The target is a transverse strain of 0.719 % for CoCu5Sn6 (P-3m1), with a tolerance of 0.070 %. We vary the strain along [1-100] under uniaxial stress and compute each setting with PBE in VASP 6.6.1. We restrict the calculations to the settings -2, -1, +1 and +2 %, since the setup admits no others.

At -1 %, the first calculation yields 0.370 %. The current value is too low. Since a crystal that is stretched in one direction usually shrinks across it, the search moves to -2 %, which gives 0.726 %.

This lies within the tolerance, and the search ends after two runs. Between the runs, linear interpolation puts the exact value of 0.719 % near -1.98 %.